### Screening crystals of space group Amm2 for a target effective hole mass

Calculations with PBE in CP2K were run on one candidate at a time to find which of 14 crystals of space group Amm2 had an effective hole mass of 1.659 mₑ, within 0.090 mₑ. These calculations started from structures that had already been relaxed with PBEsol.

Earlier calculations had already given minimum direct gap for every candidate. These values are listed below.

| candidate | minimum direct gap (eV) |
|---|---|
| Ga2B2PN3 | 0.70 |
| NbGe2SbO6 | 1.83 |
| Ga3InN4 | 0.83 |
| Ga3AlN4 | 2.25 |
| NbSn2SbO6 | 1.32 |
| Mg2CrWO8 | 2.65 |
| Li2TaNbO6 | 3.44 |
| ZrSnPb2O6 | 2.26 |
| NbPb2SbO6 | 2.14 |
| KLaHf2O6 | 3.88 |
| MgZnCd2O4 | 0.43 |
| KSn2BiO6 | 1.96 |
| ScNbPb2O6 | 2.61 |
| BaSn2PbO6 | 1.67 |

For crystals of space group Amm2, earlier results indicated that effective hole mass mostly rose with minimum direct gap, with a larger minimum direct gap giving a larger effective hole mass. Candidates were chosen accordingly. For the first candidate, BaSn2PbO6, the calculated effective hole mass was 1.415 mₑ. Since the last result fell short of the target, KSn2BiO6 was tried next, as its minimum direct gap of 1.96 eV was larger. It gave 1.632 mₑ. Its result lay close enough to the target of 1.659 mₑ, so this was the crystal that was looked for.